The aim is to identify, among 13 crystals that contain cadmium, one with a maximum atomic spin moment of 4.13 μB within 0.10 μB. The candidates are calculated one after the other with PBEsol in GPAW 26.7.0.

Values of the volume per atom are available from earlier calculations for all candidates and are summarised in the following table.

```
candidate    structure  volume per atom (Å³)
MnCdCu2Cl6          R3                21.839
CdNi2Ru        Heusler                13.216
MnCdTeSe           R3m                28.837
Al4CdCuO8        F-43m                10.086
CdCuCl4            I-4                27.015
MnIn2CdCl6          R3                27.544
MnCdPI              Cm                23.704
CdCoF4            Cmmm                13.266
MnCdS2           P-3m1                18.293
CaMn2CdBi4        Pmm2                25.450
Cs4CdNi3F12       R-3m                16.351
CrCdTe2            R3m                31.154
CdCoO2            R-3m                10.926
```

Among crystals that contain cadmium, earlier results indicate that the maximum atomic spin moment is mostly larger where the volume per atom is larger. The candidates are selected with this in mind.

The calculation is first performed for CdCoF4, yielding a maximum atomic spin moment of 2.62 μB.

This result is too low, so a crystal with a larger volume per atom is taken next: MnCdCu2Cl6, with a volume per atom of 21.839 Å³. It gives 4.29 μB.

To lower the result, a crystal with a smaller volume per atom is required, and MnCdS2, with 18.293 Å³, is selected. It gives 4.14 μB.

This crystal meets the target of 4.13 μB within the tolerance and is thus the one that was sought. The search required three runs.